This search covers 9 crystals that contain zirconium. We seek a density of states near the Fermi level of 0.849 states/eV per atom within 0.030 states/eV per atom. Each candidate is calculated in turn with r2SCAN in GPAW 26.7.0. Before these calculations, all structures had been relaxed with PBE.

For each candidate, the known mean atomic mass is given below.

\begin{tabular}{lrr}
\hline
candidate & structure & mean atomic mass (u) \\
\hline
ZrTi & CsCl type & 69.55 \\
ZrTaC2 & R-3m & 74.05 \\
Zr3Cd & Cu3Au type & 96.52 \\
Zr3C & P6\_322 & 71.42 \\
ZrC & rock salt & 51.62 \\
Zr2Nb2N3 & I4/mmm & 58.61 \\
Cs2BaZrS4 & P-3m1 & 77.83 \\
ZrPdSi2 & P4/mmm & 63.45 \\
ZrTiC2 & Pmmn & 40.78 \\
\hline
\end{tabular}

For crystals that contain zirconium, mean atomic mass and density of states near the Fermi level mostly rise together in earlier results. A higher mean atomic mass therefore suggests a higher density of states near the Fermi level.

For ZrTaC2, the first candidate, the density of states near the Fermi level is 0.271 states/eV per atom. Since this is too low, a crystal with a higher mean atomic mass is taken next: Zr3Cd, with a mean atomic mass of 96.52 u, which gives 0.864 states/eV per atom. Zr3Cd meets the target of 0.849 states/eV per atom with 0.864 states/eV per atom. This took two runs.